Among 8 crystals that contain bromine, one with a bulk modulus of 8 GPa (tolerance 1 GPa) is sought. Each candidate is calculated in turn at the r2SCAN+D3(BJ) level in GPAW 26.7.0.

Values of volume per atom for each candidate, from earlier calculations, are listed below.

| candidate | structure | volume per atom (Å³) |
|---|---|---|
| Li3BrCl2 | I4/mmm | 17.6 |
| PBr3 | P6_3 | 33.4 |
| HgBr | I4/mmm | 30.4 |
| AuBr | P4_2/ncm | 27.7 |
| CsPbBr3 | cubic perovskite | 41.0 |
| Li6IBrCl4 | Cmmm | 18.9 |
| Ca2H2BrCl | P4mm | 17.7 |
| SnBr4 | P-43m | 36.3 |

In earlier results for crystals that contain bromine, volume per atom and bulk modulus mostly change in opposite directions. Candidates are chosen accordingly. Li6IBrCl4 is calculated first and gives 32 GPa. The result exceeds the target. The next candidate has a larger volume per atom: SnBr4 (36.3 Å³), which gives 6 GPa. Fitting a straight line to the last two points, the target corresponds to a volume per atom near 35.0 Å³. PBr3, at 33.4 Å³, is the nearest candidate left and yields 7 GPa. The crystal therefore matches the target, and no further candidates are needed.